The aim here is to find the share of Pt replaced by Al at which ThPt3 (P6_3/mmc) attains a longitudinal speed of sound of 4.19 km/s, to within 0.04 km/s. The answer comes from calculations with PBEsol, run in the unnamed plane-wave code. Within this study, a crystal can be computed at 0, 66.7, 83.3 and 100 % only.

The first run, at 83.3 %, gives 4.26 km/s.
This is too high, and a single run does not show which way to go, so a second run is made at 66.7 %. It gives 4.17 km/s.
This meets the target within the tolerance, and two runs were needed in all.
Between the runs, the value should pass through exactly 4.19 km/s at approximately 70.4 %.